Finding the right share of Ge replaced by Si for the lattice parameter a of Ge (diamond)

For Ge (diamond), we want a lattice parameter a of 5.77 Å (within 0.01 Å) and ask which share of Ge replaced by Si gives it. Calculations with PBE in GPAW were used to find out. The calculations could be done at 0, 37.5, 62.5, 87.5 and 100 % only.

The first run, at 62.5 %, gives 5.58 Å. This is lower than we want, and we need a second point to see which way to go. At 87.5 % we get 5.51 Å. The last step went the wrong way, so we tried 37.5 %, on the other side. It gives 5.65 Å. The direction was right but the step too short. At 0 %, further along, the result is 5.77 Å. We stopped here, since this result is within the tolerance. In total the search took four runs.

Below is a table of all the runs mentioned above, kept in the order in which they were run.

| share replaced (%) | a (Å) |
|---|---|
| 62.5 | 5.58 |
| 87.5 | 5.51 |
| 37.5 | 5.65 |
| 0 | 5.77 |